For CoPdPt2Si2Ge2 (I4mm), the density should reach 10.321 g/cm³, give or take 0.010 g/cm³. The setting varied is the biaxial strain in the (001) plane, and each run uses revPBE in SIESTA 5.4.2. Runs are available only at the following settings: 0, +0.5, +1 and +1.5 %.

Starting at 0 %, the calculation gives 10.463 g/cm³. Going to +1 % is the natural next step, because the value is too high and stretching a crystal usually lowers its density. The run at +1 % gives 10.328 g/cm³. The run at +1 %, with 10.328 g/cm³, meets the target. The search needed two runs.